Among 11 crystals that contain zirconium, I looked for one with a density of states near the Fermi level of 0.337 states/eV per atom, within 0.020 states/eV per atom. I calculated the density of states near the Fermi level with optB88-vdW in SIESTA, one candidate at a time. I took the crystal structures as relaxed with r2SCAN and did not relax them again. Each candidate is listed below with its mean atomic mass, known in advance.

```
candidate	mean atomic mass (u)
Zr3TaC4 (Pm-3m)	62.8
Zr3HfC4 (Pm-3m)	62.5
ZrNbC2 (Pmmn)	52.0
ZrHf5O2 (C2)	127.0
BaSrZrNbO6 (Pmmm)	50.5
Zr3N2 (R-3c)	60.3
ZrTaC (P3m1)	94.7
ZrHf5C2 (C2)	126.0
ZrNbC (R3m)	65.4
ZrHf5S2 (C2)	131.0
ZrWSi2 (P-6m2)	82.8
```

Among crystals that contain zirconium, the earlier calculations mostly pair a higher mean atomic mass with a higher density of states near the Fermi level. I applied this rule only to crystals that contain zirconium when choosing the next candidate.

For the first candidate, ZrHf5C2, I obtained 0.766 states/eV per atom. Since the result was too high, the next candidate needed a lower mean atomic mass. I chose ZrNbC, with 65.4 u, and got 0.699 states/eV per atom. That is too high, so I moved to a crystal with a lower mean atomic mass: ZrNbC2, at 52.0 u. It gave 0.330 states/eV per atom. This crystal is the one I was looking for, so the search ends here.